Search over biaxial strain in the (001) plane for a target minimum direct gap in ScN (rock salt)

At what biaxial strain in the (001) plane does the minimum direct gap of ScN (rock salt) come to 1.24 eV, within 0.01 eV? To answer this, we ran calculations with SCAN in VASP at a sequence of settings. Only the settings -2.25, -1.5, -0.75 and 0 % were available for runs, and no values between them have been computed.

Our starting point was −1.5 %, where the calculation gave 1.19 eV. That was lower than wanted, but one run could not show which way to go, so we probed at 0 % as well and found 1.28 eV. A linear estimate from the latest two points places the target at roughly −0.67 %, and the run at the nearest setting, −0.75 %, returned 1.24 eV. That is close enough to the target of 1.24 eV, and no further runs were needed.